Target: a band gap of 2.879 eV, within 0.200 eV, among 13 crystals of space group Fm-3m. Candidates are computed in turn with r2SCAN in GPAW. All crystal structures had been relaxed with another method, PBEsol, before these runs.

Each candidate's mean atomic mass is known beforehand and listed below.

| candidate | mean atomic mass (u) |
|---|---|
| KVTl2F6 | 61.28 |
| K2TaSbO6 | 47.69 |
| Ba2HfPbO6 | 75.63 |
| Sr2ZrTiO6 | 41.03 |
| KCr2TlF6 | 46.15 |
| RbKMg2F6 | 28.72 |
| Rb2PtCl6 | 64.30 |
| Cs2InAgF6 | 60.25 |
| Ba2TaRuO6 | 65.27 |
| K2TaPO6 | 38.61 |
| Cs2NaAlCl6 | 52.85 |
| K2TaAsO6 | 43.01 |
| Fe3Pb | 93.68 |

Earlier results for crystals of space group Fm-3m show that a higher mean atomic mass mostly goes with a smaller band gap, which guides the choice.

Fe3Pb comes first. Its band gap is 0.000 eV. Since the result falls short of the target, the next candidate is chosen with a lower mean atomic mass. This is Ba2HfPbO6, with a mean atomic mass of 75.63 u, and its calculation yields 2.928 eV. This crystal fits the target, so the search stops here.